Adjusting the share of Se replaced by S to set the mean nearest-neighbour distance of WMo3Te2Se6 (Pm)

In this section, the share of Se replaced by S was sought at which the mean nearest-neighbour distance of WMo3Te2Se6 (Pm) reached 2.504 Å to within 0.005 Å. The runs were made with SevenNet-l3i5+D3(BJ) in SevenNet 0.13.0. Only the settings 0, 33.3, 83.3 and 100 % were open to calculation.

The value obtained in the first run, at 0 %, was 2.564 Å.

The first run used the extreme setting at one end of the available range, and its value was already too high. Only settings on one side of it could therefore bring the value down, and the next run used 33.3 %, which gave 2.505 Å. It fell within the tolerance, so the search stopped at this point.